It was to be found which of 11 crystals of space group C2/m reaches a minimum direct gap of 4.0 eV, within 0.1 eV. For this, the candidates were calculated one at a time with LDA, using GPAW. All structures used here had first been relaxed with r2SCAN. The mean atomic mass is already known for every candidate and is listed below:

```
candidate  mean atomic mass (u)
Li2YScS4                  34.50
Sc2Sn2O7                  39.94
Sc2Ge2O7                  31.56
YScInN3                   48.45
LaSc4InN6                 43.13
Rb6Br5Cl                  78.98
YInN2                     57.94
HfSi3O8                   32.56
Si3GeO8                   23.74
Sc2Si2O7                  23.46
CaH2CClO3                 17.19
```

Among crystals of space group C2/m, earlier results indicate that the minimum direct gap is mostly smaller where the mean atomic mass is higher. This served as a guide in the search.

For HfSi3O8, the first candidate, the minimum direct gap came out as 3.3 eV. Too low, so the search moved to a lower mean atomic mass, choosing Sc2Si2O7 at 23.46 u. It gave 4.4 eV. A straight line through the last two results puts the target at a mean atomic mass of about 26.77 u. Of the candidates left, Si3GeO8 comes nearest (23.74 u), and it gave 4.0 eV. This agrees with the target of 4.0 eV within the tolerance, and the search was concluded with this crystal. In total, three runs were made.